### Matching a target Young's modulus within crystals of space group I4/mmm that contain carbon

Which of 8 crystals of space group I4/mmm that contain carbon has a Young's modulus of 498.59 GPa within 20.00 GPa? The Young's modulus is calculated with PBEsol in Quantum ESPRESSO, one candidate at a time.

From earlier calculations, the candidates have the following volumes per atom.

```
candidate,volume per atom (Å³)
YC2,13.438
MgC2,11.987
Zr2HfCN2,11.964
Ti2VCN2,9.137
Ti2MoCN2,9.607
HfTi2CN2,10.356
Ti2VC3,9.472
HfTi2C3,10.768
```

Previous results for crystals of space group I4/mmm that contain carbon link a larger volume per atom mostly to a lower Young's modulus, and the choice is based on this. The first candidate, HfTi2CN2, gives 478.31 GPa. A smaller volume per atom should raise the result, so Ti2MoCN2 (9.607 Å³) is calculated next, giving 469.76 GPa. Contrary to the rule of thumb, the result moved away from the target with Ti2MoCN2. Factors other than the volume per atom play a role, and we go on. Being too low, the result calls for a smaller volume per atom. Ti2VC3, with 9.472 Å³, gives 495.52 GPa. This crystal matches the target of 498.59 GPa within tolerance and is the one sought, found after three runs.